### Finding the biaxial strain in the (001) plane at which ZnHg3TeSe2S (Pm) reaches a target volume per atom

Using VASP 6.6.1 with PBEsol, we search for the biaxial strain in the (001) plane that gives ZnHg3TeSe2S (Pm) a volume per atom of 27.377 Å³, accepting any result within 0.060 Å³ of this value. The setup permits computations at -2, -1, 0, +1 and +2 %, and no further settings are included in the series.

A first calculation at 0 % gives a value of 27.720 Å³. As the current result is too high and stretching a crystal usually gives it more volume, the search continues on the side this indicates, with -1 %. That run gives 27.415 Å³. That is close enough to the target, so the search stops at this point, having taken two runs.